Question: what share of In replaced by Cd gives SrAl2InSb (P3m1) a volume per atom of 27.423 Å³, within 0.030 Å³? The runs below use PBEsol as implemented in Quantum ESPRESSO 7.5. I can run calculations only at the following settings: 0, 33.3, 66.7 and 100 %.

The first run, at 66.7 %, gives 27.224 Å³. The value falls short of the target. With only one run I cannot tell which way to go, so I try 33.3 %, which gives 27.414 Å³. That is within the tolerance, so the search ends here.